Using PBEsol in VASP, the volume per atom of MgAlInO4 (R3m) is calculated at several values of the share of In replaced by Sc until it comes to 10.757 Å³, within 0.020 Å³. Possible runs are restricted to the settings 0, 33.3, 66.7 and 100 %.

Run 1 is at 33.3 %. It gives 11.072 Å³.

This is too high, and one run does not show which way to go, so a second run is made at 100 %. It gives 10.763 Å³. With this, the target 10.757 Å³ is met within the tolerance. The search is complete.